The question to be answered is at which biaxial strain in the (001) plane the density of Ge2SiN4 (P2_1/m) reaches 4.602 g/cm³, within 0.004 g/cm³. It is answered by calculations with r2SCAN in VASP. Only a limited set of settings is available for the calculations, namely 0, +0.5, +1 and +1.5 %.

A starting value of 4.660 g/cm³ is obtained at 0 %. The next setting is fixed by the observation that stretching a crystal usually lowers its density. As the present value is too high, the run is made at +1 %. It gives 4.603 g/cm³. This is within the tolerance, and the search is ended.